Our goal is a minimum direct gap of 3.29 eV, within 0.10 eV, among 12 crystals of space group Pm. We compute the minimum direct gap of one candidate after another with r2SCAN in VASP. Previous calculations supply the volume per atom for all candidates, which the table shows.

```
candidate      volume per atom (Å³)
Si5SnN8                       11.30
Zn3HgTe2Se2                   27.01
Y3AlN4                        15.66
Zn3CdTe2Se2                   26.95
Zn5HgTe6                      29.63
Bi5Sb3S12                     25.91
Zn5HgS6                       20.52
Zr2HfSiO8                     11.48
Zn5HgSe6                      23.77
NaLiSc2Hf4O12                 11.65
HfSi3Ge2N8                    11.97
ZrSi3Ge2N8                    12.05
```

For crystals of space group Pm, earlier results link a larger volume per atom to a smaller minimum direct gap in most cases. We let this steer the search. For Bi5Sb3S12, our first candidate, the minimum direct gap is 1.60 eV. The value is too low. Next comes Y3AlN4, whose volume per atom of 15.66 Å³ is smaller, and it gives 2.21 eV. Since the value lies below the target, we move to a smaller volume per atom and take Si5SnN8, at 11.30 Å³. It yields 3.72 eV. Linear estimate: a volume per atom of about 12.54 Å³. Among the remaining crystals, ZrSi3Ge2N8 (12.05 Å³) comes nearest, and its result is 2.91 eV. That is too low, so we turn to a crystal with a smaller volume per atom: Zr2HfSiO8, with 11.48 Å³. It gives 3.35 eV. That value matches the target, 3.29 eV, and the search ends after five runs.